At which share of Bi replaced by Sb does the band gap of Bi2TeSe2 (single layer) come to 0.777 eV, to within 0.010 eV? Calculations with PBE+D3 in PySCF are used to answer this. Relaxation of the crystal structures had been carried out beforehand with PBE. Calculations are available only at the following settings: 0, 33.3, 50, 83.3 and 100 %.

At 100 %, the initial calculation yields 0.739 eV. At the extreme setting used first, the value was too low. This leaves only the settings on one side to be tried. The run at 83.3 % gives 0.772 eV. This value meets the target of 0.777 eV within the tolerance, which concludes the search.